Among 14 crystals that contain tantalum, I looked for one with a density of states near the Fermi level of 1.06 states/eV per atom, within 0.03 states/eV per atom, calculating one at a time with revTPSS in VASP. All structures had been relaxed beforehand with PBE. The table gives the mean atomic mass, known beforehand, for each candidate.

| candidate | structure | mean atomic mass (u) |
|---|---|---|
| TaCo2 | cubic Laves | 100 |
| Ta3NbP4 | Pmmm | 95 |
| Ta2AlCu | Pmmm | 113 |
| Zr2TaNbSi4 | Pmmm | 71 |
| TaMoCN | P3m1 | 76 |
| ZrTa3Si4 | Pm | 93 |
| Ta3Ge | Pm-3n | 154 |
| Ta2NbSi6 | C222 | 69 |
| K2TaNbS6 | P4/mmm | 54 |
| Ta4GeC3 | P-43m | 104 |
| Ba2TaMnO6 | P4/mmm | 61 |
| Ta3Mn3Sn2 | P-6m2 | 118 |
| TaGe | P6_3/mmc | 127 |
| TaMnP | P4/nmm | 89 |

To choose, I relied on what earlier results show for crystals that contain tantalum: where the mean atomic mass is higher, the density of states near the Fermi level is mostly higher too.

First up was Zr2TaNbSi4, with a result of 0.48 states/eV per atom. To bring the value up, I chose Ta3Mn3Sn2, with a higher mean atomic mass of 118 u, and it gave 0.90 states/eV per atom. The last two results, joined by a straight line, point to a mean atomic mass of about 136 u. Among those left, TaGe is closest with 127 u. Its result was 0.89 states/eV per atom. That moved away from the target. So for TaGe the mean atomic mass alone doesn't decide it. With the result too low, Ta3Ge came next because of its higher mean atomic mass (154 u). It gave 1.07 states/eV per atom. This one fits, and the search ended after four runs.